Among 9 single layers, we look for one with an ionisation energy of 5.7 eV, within 0.1 eV. Each candidate is calculated in turn, using SCAN in GPAW. Before these calculations, the structures were relaxed using PBE, which is not the method used for the values here. From earlier calculations, the candidates have these values of band gap:

```json
[
  {"candidate": "Ge2TeS", "band gap (eV)": 1.1},
  {"candidate": "Pb2SO", "band gap (eV)": 1.5},
  {"candidate": "SnPbBr4", "band gap (eV)": 2.5},
  {"candidate": "SnPbI4", "band gap (eV)": 2.4},
  {"candidate": "SiPS3", "band gap (eV)": 1.7},
  {"candidate": "GeSnI4", "band gap (eV)": 2.1},
  {"candidate": "SnPbCl4", "band gap (eV)": 2.8},
  {"candidate": "WMoSe2S2", "band gap (eV)": 1.6},
  {"candidate": "CdHgI4", "band gap (eV)": 1.6}
]
```

Among single layers, a larger band gap has mostly gone together with a higher ionisation energy in earlier results, and we use this to choose.

1. We start with SnPbBr4, whose ionisation energy comes out as 6.9 eV.
2. The value exceeds the target, so we turn to a crystal with a smaller band gap. For SiPS3, at 1.7 eV, the result is 5.7 eV.

The search is therefore over: this crystal meets the requirement.